Finding a crystal of the required mean nearest-neighbour distance among crystals of space group Amm2

Runs with PET-OMat-S in UPET 0.3.1 are made on 11 crystals of space group Amm2, one candidate at a time, to find one with a mean nearest-neighbour distance of 2.824 Å to within 0.040 Å. For guidance, the known mean atomic mass of each candidate:

| candidate | mean atomic mass (u) |
|---|---|
| ScZr5GaTe2 | 92 |
| Y3Sc3FeP2 | 58 |
| AgAu2Pd2Pt | 152 |
| Al2Ga2AsP3 | 45 |
| Ti2Al5Ag | 42 |
| TiCrH | 34 |
| YIrC2 | 76 |
| Zr2VIr3Si3 | 99 |
| Nb6PbS16 | 56 |
| Fe2SbAs | 77 |
| HfV3Si8 | 46 |

Previous results suggest that, for crystals of space group Amm2, the mean nearest-neighbour distance is mostly larger where the mean atomic mass is higher. Candidates are picked with this in mind. We begin with Al2Ga2AsP3. Its mean nearest-neighbour distance is calculated as 2.395 Å. As the result is below the target, the next candidate should have a higher mean atomic mass. ScZr5GaTe2, at 92 u, comes out at 2.856 Å. This crystal meets the target of 2.824 Å, so no further candidates need checking.